AlAs (zinc blende): share of As replaced by Sb required for a target mean nearest-neighbour distance

The task is to find the share of As replaced by Sb that brings the mean nearest-neighbour distance of AlAs (zinc blende) to 2.485 Å, within 0.010 Å, with PET-OMat-S calculations in UPET. No settings other than 0, 25, 50, 75 and 100 % were accessible to the calculations.

Starting at 50 %, the result is 2.559 Å. The value exceeds the target, and the way to go is not yet known. A run at 25 % gives 2.523 Å. The target lies further on, and the run at 0 % yields 2.482 Å. This falls within the tolerance, which concludes the search.